PbSe (rock salt): solving for the share of Se replaced by S at a wanted volume per atom

Target: volume per atom of PbSe (rock salt) equal to 26.8 Å³ within 0.1 Å³, varying share of Se replaced by S. Method PBEsol, code Quantum ESPRESSO 7.5. Only 0, 25, 50, 75 and 100 % can be run, and nothing in between.

A first run at 100 % yields 25.7 Å³. Too low at the extreme setting means the remaining settings are all on one side. The next run uses 75 % and returns 26.4 Å³. A straight line through the last two runs hits the target at about 61 %. The nearest available setting is 50 %, which gives 27.1 Å³. No setting hits the target. 50 % and 75 % are neighbours and bracket 26.8 Å³, but neither result is within the tolerance. The closest is 50 %, at 27.1 Å³. Linear interpolation between the two puts the target at about 61 %.

For reference, here are the runs in the sequence they were done.

<table>
<tr><th>share replaced (%)</th><th>volume per atom (Å³)</th></tr>
<tr><td>100</td><td>25.7</td></tr>
<tr><td>75</td><td>26.4</td></tr>
<tr><td>50</td><td>27.1</td></tr>
</table>